# Fermi velocity of Al2CoNi (Pmm2) as a function of strain along [001] under uniaxial stress

For Al2CoNi (Pmm2), the strain along [001] under uniaxial stress is sought at which the Fermi velocity equals 3.747 ×10⁵ m/s to within 0.007 ×10⁵ m/s. Each run uses SCAN in VASP 6.6.1. The structures used here had been relaxed with PBE in a previous step. Calculations are available only at -0.5, 0, +0.5 and +1 %.

The search begins at +1 %, with a result of 3.609 ×10⁵ m/s. With the extreme setting already giving too low a value, only settings in one direction are left to test. Next is +0.5 %, with a result of 3.653 ×10⁵ m/s.

A linear estimate from the last two runs places the target near −0.57 %. The closest setting that can be run is −0.5 %, and it gives 3.746 ×10⁵ m/s. This meets the target of 3.747 ×10⁵ m/s within the tolerance, and no further runs are needed.